Finding the strain along [100] under uniaxial stress that gives TiSi2 (Fddd) the wanted volume per atom

The question here is at which strain along [100] under uniaxial stress the volume per atom of TiSi2 (Fddd) reaches 14.13 Å³, within 0.01 Å³. I answer it with calculations using MACE-MPA-0 in MACE. The calculations can be set up at -1.5, -0.75, 0, +0.75 and +1.5 %, and at no other settings.

At 0 % the result is 14.00 Å³. The value so far is too low. Since stretching a crystal usually gives it more volume, the next run moves to +1.5 %, which gives 14.13 Å³. That is close enough to the target of 14.13 Å³, and the search stops after two runs.